### The volume per atom of crystals of space group P4/mmm: a screening

The task: among 12 crystals of space group P4/mmm, find a crystal with a volume per atom of 14.33 Å³, within 0.50 Å³. SevenNet 0.13.0 with SevenNet-0 calculates one candidate after another. Each candidate comes with a known mean atomic mass, as listed below:

| candidate | mean atomic mass (u) |
|---|---|
| SrMgF4 | 31.3 |
| CrMoO6 | 30.5 |
| BaCa2PbO | 88.1 |
| BaSrGe2O6 | 46.6 |
| Ca2TiSbO6 | 34.6 |
| Al2NiRu | 53.4 |
| TaAlRu2 | 102.5 |
| Zr2TeN | 81.0 |
| BaSrPb2O6 | 73.5 |
| Mg6GaSn | 41.8 |
| Ca2SbF | 55.2 |
| SrSn2PbO6 | 62.8 |

The choice follows a trend from earlier results for crystals of space group P4/mmm: those with a higher mean atomic mass mostly have a larger volume per atom.

A first calculation for BaSrPb2O6 yields 16.16 Å³. Since the value is too high, we choose SrSn2PbO6, with a lower mean atomic mass of 62.8 u. The calculation gives 13.96 Å³. SrSn2PbO6 reaches 13.96 Å³, close enough to 14.33 Å³, and so ends the search after two runs.